**Target minimum direct gap of TiSiO4 (P2) via control of strain along [010] under uniaxial stress**

This search determines the strain along [010] under uniaxial stress that brings the minimum direct gap of TiSiO4 (P2) to 4.117 eV, within 0.005 eV. Calculations use r2SCAN and are performed in the unnamed code. Runs are available only at the following settings: -3.6, -2.4, -1.2 and 0 %.

First run: setting 0 %, result 4.082 eV.

Run 1 was made at an extreme setting, and its result was too low. The search therefore continues on one side only, with −1.2 %. Result: 4.118 eV.

This value lies within the tolerance around the target of 4.117 eV, so the search stops here.

An interpolated estimate for reaching exactly 4.117 eV is −1.17 %.